### Biaxial strain in the (001) plane as a handle on the strain normal to the plane of BaSrTi2O6 (Cm)

The task is to find the biaxial strain in the (001) plane that brings the strain normal to the plane of BaSrTi2O6 (Cm) to -2.309 %, within 0.200 %, using PBE in VASP. Here the choice is fixed in advance: a run is possible at -3, -1.5, +1.5 and +3 % and at no other setting.

Starting with -1.5 %, the result is 2.750 %. So far the result is too high. We know that a crystal that is stretched in a plane usually gets thinner across it. That points us to +3 %, which comes out at -2.924 %. So the target lies between the results at -1.5 % and +3 %, and we try +1.5 %, in between. That gives -1.972 %. No available setting works. The target of -2.309 % lies between the results for +1.5 % and +3 %, two neighbouring settings, yet both miss the tolerance. Of the two, +1.5 % is closest with -1.972 %. Drawing a line between them, we would hit the target near +2.0 %.

All the runs just described are collected below, in the order they were carried out.

<table>
<tr><th>strain (%)</th><th>normal strain (%)</th></tr>
<tr><td>-1.5</td><td>2.750</td></tr>
<tr><td>3</td><td>-2.924</td></tr>
<tr><td>1.5</td><td>-1.972</td></tr>
</table>